To find the biaxial strain in the (0001) plane that brings the in-plane stress of Cd5Te4Se (R3m) to -1.18 GPa (tolerance 0.10 GPa), we ran a series of PBEsol calculations in VASP. Within this study, runs can be made at -1.6, -0.8, +0.8 and +1.6 % and at no other setting.

A first calculation at +1.6 % results in 1.15 GPa. At this stage the result was too high. It is known that more stretching needs more tensile stress, so -0.8 % was chosen next, giving -0.60 GPa. At -1.6 %, the setting closest to the linear estimate of -1.60 %, the result is -1.22 GPa. This lies within the tolerance, and the search for -1.18 GPa ended after three runs.

All calculations from this search appear in the following table, in the order in which they were run.

```
strain (%),in-plane stress (GPa)
1.6,1.15
-0.8,-0.60
-1.6,-1.22
```